A target volume per atom among crystals of four elements

The search asks which of 13 crystals of four elements has a volume per atom of 10.902 Å³, within 0.500 Å³. The volume per atom is calculated with PBEsol in VASP 6.6.1, one candidate at a time. The table below gives the mean atomic mass of each candidate, which was already known before the search began.

\begin{tabular}{lrr}
\hline
candidate & structure & mean atomic mass (u) \\
\hline
Y3Sc2InN6 & P3m1 & 46.29 \\
Ca12SiGe3O4 & Pmm2 & 39.55 \\
YAlBi2O6 & P4/mmm & 62.98 \\
CoNi3Cu2Sn6 & P-3m1 & 89.53 \\
CrCo2NiB4 & Pm & 33.97 \\
Zr2SiSnO8 & P-1 & 38.10 \\
TaNbMo2C2 & P3m1 & 81.63 \\
Y3Ga2InN6 & Cm & 50.42 \\
LaYB4C4 & P4/m & 31.91 \\
BaSrPb2O6 & Fm-3m & 73.53 \\
MgGeAsP & R3m & 50.71 \\
Cs4SnTe2S2 & Cmm2 & 107.74 \\
CdAgAsO4 & Cmcm & 51.31 \\
\hline
\end{tabular}

In earlier results for crystals of four elements, a larger volume per atom mostly appears together with a higher mean atomic mass, and the search used this relation to decide which candidates to calculate.

1. The search starts with Y3Ga2InN6, whose volume per atom comes out at 12.525 Å³.
2. Since the value lies above the target, the search moves to a lower mean atomic mass and takes Y3Sc2InN6 (46.29 u), which yields 12.958 Å³.
3. The result for Y3Sc2InN6 moved away from the target, against the rule of thumb, which shows that the mean atomic mass is not all that matters. The search continues from here. Since the value lies above the target, the search moves to a lower mean atomic mass and takes Ca12SiGe3O4 (39.55 u), which yields 20.467 Å³.
4. Contrary to the rule of thumb, Ca12SiGe3O4 took the value further from the target. The mean atomic mass evidently does not decide the outcome by itself, and the search goes on. To bring the value down, the search turns to LaYB4C4, which has a lower mean atomic mass of 31.91 u. Its result is 10.685 Å³.

With this the search ended, since this crystal meets the target of 10.902 Å³, after four runs in total.